The question addressed is which of 12 crystals of two elements reaches a mean nearest-neighbour distance of 2.69 Å, within 0.03 Å. The mean nearest-neighbour distance is obtained candidate by candidate from r2SCAN calculations in the unnamed plane-wave code. For all candidates, the mean atomic mass is available in advance, as shown below.

```json
[
  {"candidate": "In2Se3", "structure": "Immm", "mean atomic mass (u)": 93.31},
  {"candidate": "Na2O", "structure": "Pn-3m", "mean atomic mass (u)": 20.66},
  {"candidate": "Mo3B2", "structure": "P4/mbm", "mean atomic mass (u)": 61.89},
  {"candidate": "ZrSi", "structure": "Cmcm", "mean atomic mass (u)": 59.65},
  {"candidate": "VSi2", "structure": "Fddd", "mean atomic mass (u)": 35.70},
  {"candidate": "NiMo", "structure": "Pmma", "mean atomic mass (u)": 77.32},
  {"candidate": "Ni3Sn", "structure": "P6_3/mmc", "mean atomic mass (u)": 73.70},
  {"candidate": "AlN", "structure": "WC type", "mean atomic mass (u)": 20.49},
  {"candidate": "AlCu8", "structure": "I4/mmm", "mean atomic mass (u)": 59.48},
  {"candidate": "CoW7", "structure": "Cmmm", "mean atomic mass (u)": 168.23},
  {"candidate": "Al2O3", "structure": "R-3", "mean atomic mass (u)": 20.39},
  {"candidate": "IrW7", "structure": "Pm-3", "mean atomic mass (u)": 184.89}
]
```

Among crystals of two elements, a higher mean atomic mass has in earlier results mostly gone with a larger mean nearest-neighbour distance, and the selection is guided accordingly.

Starting with NiMo, one obtains a mean nearest-neighbour distance of 2.58 Å.

As the result falls short of the target, the next candidate should have a higher mean atomic mass. In2Se3, at 93.31 u, is chosen and yields 2.71 Å.

The calculation for In2Se3 gives 2.71 Å, which meets the target. The search thus ends after two runs.